At which strain along [001] under uniaxial stress does the volume per atom of AlInP2 (P-4m2) reach 23.750 Å³, within 0.010 Å³? GFN1-xTB calculations in tblite 0.8.0 answer this. No setting other than -3, -2, -1 and 0 % can be run.

We start at -1 % and obtain 23.688 Å³. So far the result is too low, and stretching a crystal usually gives it more volume. The search therefore moves to 0 % and obtains 23.751 Å³. The result is close enough to 23.750 Å³, and the search ends here. For exactly 23.750 Å³, interpolation between the runs suggests about -0.02 %.